**Which of the crystals that contain mercury meets a maximum atomic spin moment target**

The search covers 10 crystals that contain mercury. Sought: a maximum atomic spin moment of 2.3 μB within 0.2 μB, calculated with PBE in the unnamed code, one candidate per run. Earlier calculations give the following mean nearest-neighbour distance for the candidates.

| candidate | mean nearest-neighbour distance (Å) |
|---|---|
| GdZnHgPt (F-43m) | 2.9865 |
| Rb3KNiHgO4 (Amm2) | 2.2346 |
| Ba2MnHgS4 (P4/mmm) | 2.5812 |
| MnNi2Hg (Heusler) | 2.6281 |
| Cs2HgMoF6 (Fm-3m) | 2.4018 |
| FeHgPt2 (P4/mmm) | 2.7066 |
| Mn2Co4HgGe (R-3m) | 2.4400 |
| GdAgHgPt (F-43m) | 3.0182 |
| NaEuInHg (P4/nmm) | 3.3058 |
| TmHg (CsCl type) | 3.2473 |

Among crystals that contain mercury, those with a larger mean nearest-neighbour distance have mostly had a larger maximum atomic spin moment in earlier results. The choice follows this trend.

The first candidate, Cs2HgMoF6, gives 1.1 μB. A larger mean nearest-neighbour distance should raise the result. Candidate MnNi2Hg (2.6281 Å) gives 3.6 μB. Straight-line estimate: mean nearest-neighbour distance 2.5104 Å. Next: Mn2Co4HgGe, at 2.4400 Å. Result 2.8 μB. End of search, three runs in total. By the results and the rule used to choose candidates, the mean nearest-neighbour distance sought lies between 2.4018 Å and 2.4400 Å. No untried candidate has a mean nearest-neighbour distance in this window. Closest: Mn2Co4HgGe, with 2.8 μB.